We have 10 crystals that contain germanium and want one whose minimum direct gap is 0.9 eV, give or take 0.1 eV. The minimum direct gap is calculated with rSCAN in GPAW 26.7.0, one candidate at a time.

The table below collects the volume per atom of each candidate, taken from earlier calculations.

| candidate | volume per atom (Å³) |
|---|---|
| GeC (P6_3mc) | 11.919 |
| GeC (wurtzite) | 11.918 |
| GeTe (rock salt) | 26.574 |
| SiGe (P-3m1) | 21.390 |
| SiGe5 (P3m1) | 22.372 |
| Si7Ge (Pmm2) | 20.442 |
| TiGe (zinc blende) | 24.582 |
| HfNiGe (half-Heusler) | 16.373 |
| Ag2GeS3 (Cmc2_1) | 22.345 |
| SiGe (zinc blende) | 21.415 |

In earlier results for crystals that contain germanium, those with a larger volume per atom have tended to show a smaller minimum direct gap, and we use that to choose the next candidate.

Our first calculation, for HfNiGe, gives 1.5 eV.

To bring the value down to the target, we chose a crystal with a larger volume per atom, namely Si7Ge at 20.442 Å³. The result is 0.9 eV.

This is the one we were looking for, found after two runs.